The aim is to find which of 9 films that contain scandium has an ionisation energy of 3.61 eV, within 0.10 eV. The ionisation energy is calculated with r2SCAN+rVV10 in VASP, one candidate at a time. Before these calculations, the structures had been relaxed with PBEsol. The table below lists the band gap of each candidate, taken from earlier calculations.

\begin{tabular}{lrrr}
\hline
candidate & crystal structure & film & band gap (eV) \\
\hline
ScGaO3(10-10) & P6\_3/mmc & 11.4 Å & 1.761 \\
ScTaO4(010) & P2/c & 11.4 Å & 4.472 \\
ScAlN2(11-20) & P3m1 & 10.0 Å & 2.563 \\
Sc2CS(11-20) & P3m1 & 5.6 Å & 1.266 \\
Sc4InN5(001) & I4/m & 4.5 Å & 1.875 \\
BaLaScHfO6(001) & – & 9 Å, Sc at the surface & 4.093 \\
Sc2S3(010) & C2/m & 21.9 Å & 1.371 \\
ScPO4(110) & I4\_1/amd & 9.3 Å & 4.823 \\
Sc2Al3N5(001) & – & 10 Å, Sc at the surface & 0.818 \\
\hline
\end{tabular}

In earlier results for films that contain scandium, those with a larger band gap mostly had a higher ionisation energy. The search relies on this trend when choosing candidates.

For the first candidate, Sc2S3(010), the calculated ionisation energy is 5.68 eV.

The result lies above the target, so the search turns to Sc2Al3N5(001), whose band gap of 0.818 eV is smaller. Its calculated value is 2.62 eV.

A straight line fitted to the previous two results reaches the target at a band gap of about 0.997 eV. Of those not yet calculated, Sc2CS(11-20) (1.266 eV) comes nearest and yields 3.61 eV.

That result is within the tolerance, so this is the crystal that was sought.